## Tuning the mean nearest-neighbour distance of ZnAl4Ni (I422) by thickness of a film with (100) faces

The aim was to find the thickness of a film with (100) faces that brings the mean nearest-neighbour distance of ZnAl4Ni (I422) to 2.4625 Å, within 0.0030 Å. I calculated it with MACE-MPA-0 in MACE. My runs can be set up at 6, 9.1, 12.1 and 15.1 Å and nowhere else.

My first run was at 6 Å, and the result is 2.4350 Å. At the extreme setting used first, the result was too low. I therefore turned to the remaining side and ran 12.1 Å, which gives 2.4811 Å. The target lies between the results at 6 Å and 12.1 Å, so I ran 9.1 Å, which lies between them. It gives 2.4613 Å. I accepted this value, since it lies within the tolerance, and made no further runs.